For Hg2SeS (P3m1), the biaxial strain in the (0001) plane is varied until the maximum zone-centre phonon frequency without LO shift lies within 0.90 cm⁻¹ of 255.63 cm⁻¹. The maximum zone-centre phonon frequency without LO shift at each setting is calculated with PET-OMat-S in UPET. Runs are available only at -3.6, -2.4, -1.2 and 0 %.

A first calculation at 0 % yields 250.21 cm⁻¹.
The first result, obtained at the outermost setting, is under the target. All remaining settings therefore lie in one direction, and the next run, with -1.2 %, gives 255.57 cm⁻¹.
The search is complete after two runs, since this value is within the tolerance.